Search among crystals that contain nickel for a set transverse speed of sound

Among 14 crystals that contain nickel, one with a transverse speed of sound of 0.965 km/s (tolerance 0.080 km/s) is sought. The transverse speed of sound is calculated candidate by candidate using PET-OMat-S in UPET 0.3.1. The volume per atom of each candidate, known from earlier calculations, is listed below.

```
candidate     structure  volume per atom (Å³)
Zr2NiPt          P4/mmm                  17.7
Fe5Ni3Pt2        P4/mmm                  12.2
AlNi2Ge         Heusler                  12.2
In4NiPd          P4/mmm                  21.4
Ni3PtSi2Ge2          Pm                  13.7
Mn2Ni5Pd           Pmmm                  11.9
CoNiPtRu           Pmm2                  12.8
In2NiSn          P4/mmm                  21.3
CoNiRu2Si8         P2/m                  14.2
Co3Ni        Cu3Au type                  10.8
NiPdRu2Si8         P2/m                  15.0
Al3Fe2Ni3          Amm2                  11.8
MnInNiCu         P4/nmm                  14.3
Fe3Ni2Pd           C2/m                  12.2
```

The choice is guided by earlier results for crystals that contain nickel: in these, the transverse speed of sound is mostly lower where the volume per atom is larger.

1. The first candidate is MnInNiCu, with a transverse speed of sound of 1.930 km/s.
2. Too high, so In2NiSn is chosen next for its larger volume per atom of 21.3 Å³. Its result is 0.951 km/s.

The target is met by In2NiSn, at 0.951 km/s, after two runs.